Searching films that contain iodine for a target ionisation energy

For 13 films that contain iodine, HSE06@PBE calculations in GPAW 26.7.0 determine the ionisation energy one crystal at a time until one matches 3.82 eV within 0.10 eV. The crystal structures come from an earlier relaxation with PBE. The following table lists the band gap for each candidate, taken from earlier calculations.

\begin{tabular}{lrrr}
\hline
candidate & crystal structure & film & band gap (eV) \\
\hline
Li5H2I3(110) & – & 11 Å, H at the surface & 3.5 \\
Na5I2Cl3(100) & C2/m & 6.1 Å & 4.0 \\
SrI2(100) & Pnma & 18.9 Å & 4.7 \\
LiI(110) & rock salt & 10.6 Å & 4.5 \\
AgIO4(110) & I-42m & 11.1 Å & 2.2 \\
Rb2KI3(001) & – & 11 Å, Rb at the surface & 4.8 \\
RbNaICl(110) & P4mm & 12.9 Å & 4.8 \\
CsTlI2(10-10) & P-3m1 & 9.0 Å & 3.7 \\
Li5I3Br2(110) & – & 11 Å, Br at the surface & 4.1 \\
Ca4AsPI2(010) & C2/m & 6.5 Å & 1.4 \\
Li4IN(11-20) & R-3m & 3.9 Å & 2.4 \\
Li5I3Cl2(110) & – & 11 Å, Cl at the surface & 3.8 \\
Mg2AsI(11-20) & R3m & 6.7 Å & 2.0 \\
\hline
\end{tabular}

For films that contain iodine, earlier results link a larger band gap to a higher ionisation energy in most cases, and the choice of the next candidate follows this trend.

First, we calculate CsTlI2(10-10) and obtain 6.05 eV. To bring the value down, the next candidate is Ca4AsPI2(010), with a smaller band gap of 1.4 eV. It gives 3.89 eV. This crystal reaches the target of 3.82 eV within the tolerance, and the search stops.